A target maximum zone-centre phonon frequency without LO shift among crystals of two elements

The question is which of 9 crystals of two elements has a maximum zone-centre phonon frequency without LO shift of 369.74 cm⁻¹ to within 10.00 cm⁻¹. The maximum zone-centre phonon frequency without LO shift is obtained candidate by candidate from PBE+D2 calculations in Quantum ESPRESSO. From earlier calculations, the volume per atom of each candidate is already known, and the values are listed below.

<table>
<tr><th>candidate</th><th>volume per atom (Å³)</th></tr>
<tr><td>NiGe (CsCl type)</td><td>12.7</td></tr>
<tr><td>AlN (wurtzite)</td><td>10.6</td></tr>
<tr><td>Si5Ge3 (P-43m)</td><td>20.6</td></tr>
<tr><td>ScAl3 (Cu3Au type)</td><td>17.2</td></tr>
<tr><td>Rb2Te (antifluorite)</td><td>50.2</td></tr>
<tr><td>MgO (rock salt)</td><td>9.3</td></tr>
<tr><td>ZrN (rock salt)</td><td>12.1</td></tr>
<tr><td>Li2Te (antifluorite)</td><td>22.3</td></tr>
<tr><td>GaP (wurtzite)</td><td>19.8</td></tr>
</table>

Within crystals of two elements, those with a larger volume per atom have in earlier results mostly shown a lower maximum zone-centre phonon frequency without LO shift, so the volume per atom serves as a guide when choosing among the candidates.

1. The first candidate is Si5Ge3, whose maximum zone-centre phonon frequency without LO shift comes out at 479.24 cm⁻¹.
2. Since the result is above the target, we turn to a crystal with a larger volume per atom, namely Li2Te (22.3 Å³). It gives 363.59 cm⁻¹.

We have therefore found the crystal in question and can stop here.